At what biaxial strain in the (0001) plane does the band gap of SiC (P6_3mc) come to 2.01 eV, within a tolerance of 0.02 eV? Calculations with LDA (VWN) in FLEUR MaX-R8.1 are used to find out. All structures were first relaxed with PBE, and the properties were then calculated on those geometries. For this question the available runs cover 0, +1.2, +2.4 and +3.6 % only.

The opening run is made at 0 % and comes out at 2.18 eV. Too high at the extreme setting, so the next run moves inward. At +1.2 % the result is 2.16 eV. Still short of the target after a step in the right direction, the next run goes on to +2.4 % and gives 2.00 eV. This result lies within the tolerance, and the search ends.